Sought is the thickness of a film with (001) faces at which AgCl (rock salt) has an electron affinity of 4.69 eV, within 0.01 eV. Calculations with PBEsol in VASP are used. The crystal structures were relaxed with PBE before these calculations. Calculations can be carried out only at 5.6, 8.4, 11.2 and 14 Å.

At 11.2 Å, a value of 4.67 eV is obtained. The value is too low. To find which way to go, a run at 14 Å is made, giving 4.69 eV. Since the target is reached within the tolerance, the search is complete.